### Crystals of two elements: screening for a target density

The task is to find which of 14 crystals of two elements has a density of 9.9 g/cm³, within 0.4 g/cm³. The density is calculated for one candidate at a time with PBE in VASP 6.6.1.

The candidates and their known values of the mean atomic mass are listed below.

```
candidate    structure  mean atomic mass (u)
Al4As           P4/mmm                  36.6
As2Se           P4/mmm                  76.3
W3Se        Cu3Au type                 157.6
Ga3Sb             P6mm                  82.7
GaF          CsCl type                  44.4
HgMo3         P6_3/mmc                 122.1
Li3H2               P3                   4.6
CdGe2      cubic Laves                  85.9
AgBr2            P-4m2                  89.2
BiAs3       Cu3Au type                 108.4
MoSi4             Amm2                  41.7
PtSe2           I4/mmm                 117.7
MnSi4            Im-3m                  33.5
HfF2          fluorite                  72.2
```

Among crystals of two elements, a higher mean atomic mass has in earlier results mostly gone with a higher density, and the selection is made accordingly.

For Ga3Sb, the first candidate, the calculation gave 6.1 g/cm³.

As the value is too low, the search moved to a higher mean atomic mass, choosing HgMo3 (122.1 u). The calculation gave 12.0 g/cm³.

Drawing a straight line through the previous two results pointed to a mean atomic mass of about 108.1 u. Among those left, BiAs3 (108.4 u) was closest. Its result was 8.0 g/cm³.

A linear estimate from the last two results placed the target at a mean atomic mass of about 114.9 u. The nearest candidate left was PtSe2 (117.7 u), which gave 9.6 g/cm³.

The result matches the target of 9.9 g/cm³, so this is the crystal that was looked for. The search took four runs.